Locating the pressure at which HgTe (zinc blende) reaches a target shortest interatomic distance

We search for the pressure at which the shortest interatomic distance of HgTe (zinc blende) reaches 2.783 Å within 0.007 Å, using LDA calculations in the unnamed plane-wave code. The available settings are limited to -2, -1, 0, 0.9, 2.1, 15, 22.5 and 30 GPa.

The search begins at -2 GPa, which gives 2.831 Å. We know that pressure usually brings the atoms closer together. As the present value is too high, the search continues with 2.1 GPa and obtains 2.750 Å. Since the results at -2 GPa and 2.1 GPa bracket the target, we calculate at 0 GPa in between and obtain 2.787 Å. This satisfies the tolerance, and the search concludes.

The table that follows gives each run described above, in chronological order.

```
pressure (GPa)  shortest distance (Å)
-2                              2.831
2.1                             2.750
0                               2.787
```